Task: which of 11 crystals that contain gallium has a shear modulus of 23.79 GPa, within 1.00 GPa? We calculate the shear modulus with SevenNet-l3i5 in SevenNet 0.13.0, one candidate at a time.

The table below shows the mean nearest-neighbour distance for each candidate. These values come from earlier calculations.

| candidate | structure | mean nearest-neighbour distance (Å) |
|---|---|---|
| Zn6AlGa3O12 | Pm | 1.970 |
| Mn6GaAuC2 | P4/mmm | 2.102 |
| GaInAsN | I2_12_12_1 | 2.182 |
| AlGaIn3P3N2 | Cm | 2.168 |
| Ti6GaAs | P-6m2 | 2.806 |
| GaAg6Sb | Pmm2 | 2.923 |
| Ga2Cd3Pt3 | Pmm2 | 2.629 |
| AlGaAu2O4 | P-3m1 | 2.018 |
| Ga3In3Te5Se | Pm | 2.949 |
| GaBiO3 | C2/m | 2.051 |
| AlGaCu | half-Heusler | 2.511 |

Among crystals that contain gallium, the shear modulus is mostly lower where the mean nearest-neighbour distance is larger. This is known from earlier results. We choose candidates with it in mind.

1. First we calculate AlGaAu2O4. Its shear modulus is 57.61 GPa.
2. The result is too high, so we go to a larger mean nearest-neighbour distance. The next candidate is Ga3In3Te5Se (mean nearest-neighbour distance 2.949 Å). We get 18.59 GPa.
3. We draw a straight line through the last two results. It points to a mean nearest-neighbour distance of about 2.825 Å. The closest remaining crystal is Ti6GaAs (2.806 Å). Its result is 23.62 GPa.

The search ends here, after three runs. This is the crystal we looked for.